## Finding the biaxial strain in its plane for a set band gap in Sb2Te2Se (single layer)

The search varies the biaxial strain in its plane until the band gap of Sb2Te2Se (single layer) matches 1.214 eV within 0.008 eV, using HSE06@PBE in GPAW. The calculations use crystal structures relaxed beforehand with another method, PBEsol. Runs are possible at 0, +0.75, +1.5 and +2.25 % only.

A first run at +0.75 % returns 1.129 eV.

Too low so far. Since one run cannot show the direction, the search tries 0 % next, which gives 1.214 eV. The run at 0 % meets the target of 1.214 eV with 1.214 eV, after two runs in all.